Which of 13 crystals of three elements has a density of 11.3 g/cm³, within 0.3 g/cm³? The density is calculated with PBE in SIESTA, one candidate at a time.

The mean atomic mass of every candidate is already known and is listed below.

```
candidate  structure  mean atomic mass (u)
TaAlO4        Cmc2_1                    45
TiTaO4        Cmc2_1                    49
CsMgBr3     P6_3/mmc                    79
TaNb2C3        P-6m2                    67
TiSnSe4         Imma                    80
GaIn3N4        P-43m                    59
Ni4SiGe        P-6m2                    56
GaIn2P3           Cc                    65
Si3GeO8          R-3                    24
PdIrGe2       Pmc2_1                   111
MgCrO4          Cmcm                    23
KAuO2         P2_1/c                    67
TaNbW2          Pmmm                   160
```

Earlier results for crystals of three elements show that those with a higher mean atomic mass mostly have a higher density. This guides the choice of candidates.

First, CsMgBr3 is calculated. Result: 3.8 g/cm³. Since the value is below the target, the search moves to a higher mean atomic mass. TaNbW2, at 160 u, yields 15.6 g/cm³. Above target, so the next candidate is PdIrGe2, with a lower mean atomic mass of 111 u. It gives 11.2 g/cm³. This crystal is the one sought, and the search stops after three runs.